The aim is to find the share of Cd replaced by Sr at which the Poisson's ratio of CdO (rock salt) reaches 0.348, within 0.006. This is determined by calculations with PBEsol in VASP 6.6.1. Calculations are available only at the following settings: 0, 25, 50, 75 and 100 %.

The first run, at 75 %, gives 0.254.

Too low so far. The direction cannot be inferred from a single run, so the next run is at 100 %, with a result of 0.237.

The direction of the last step was wrong. Reversing it, the next run at 50 % gives 0.276.

The result approached the target without reaching it. The next run, at 0 %, continues in that direction and gives 0.349.

This is within the tolerance, and the search was stopped after four runs.